Which shear strain between [11-20] and [1-100] brings Li2TaNbO6 (R-3) to the target minimum direct gap?

Here we search for the shear strain between [11-20] and [1-100] at which the minimum direct gap of Li2TaNbO6 (R-3) equals 4.822 eV to within 0.005 eV, using HSE06@PBE in GPAW. The crystal structures used here had been relaxed beforehand with PBE. The settings we can compute are limited to 0, +1.5, +3 and +4.5 %.

Our first run is at 0 % and gives 4.844 eV. A first run at the outermost setting gave a value that was too high. The only way to go from there is toward the other end, so we tried +1.5 % next and got 4.824 eV. This meets the target of 4.822 eV within the tolerance, so no further runs are needed.